A search for bulk modulus among crystals of space group I4/mmm

Among 12 crystals of space group I4/mmm, which one reaches a bulk modulus of 34.59 GPa, within 8.00 GPa? Calculations with PBEsol in the unnamed code go through them one at a time. The table below shows each candidate's volume per atom, as found in earlier calculations.

| candidate | volume per atom (Å³) |
|---|---|
| TaNb6 | 17.53 |
| KCuO | 19.26 |
| AlCd2Cu5 | 13.67 |
| V7Ir | 12.94 |
| ScPd7As2 | 15.94 |
| Pd8Mo | 14.53 |
| CrN | 8.43 |
| ThRu2Si2 | 16.91 |
| Ti2MoCN2 | 9.61 |
| FeCo4Ni4 | 10.48 |
| Ru8W | 13.64 |
| Ag3Pt | 16.13 |

Previous results for crystals of space group I4/mmm point to a simple pattern. Where the volume per atom is larger, the bulk modulus is mostly lower, and the search follows that.

The search opens with Ru8W, and the result is 339.24 GPa. Too high, so the next pick has a larger volume per atom. That is KCuO, at 19.26 Å³, and it comes out at 34.21 GPa. This crystal fits the target, and the search ends here.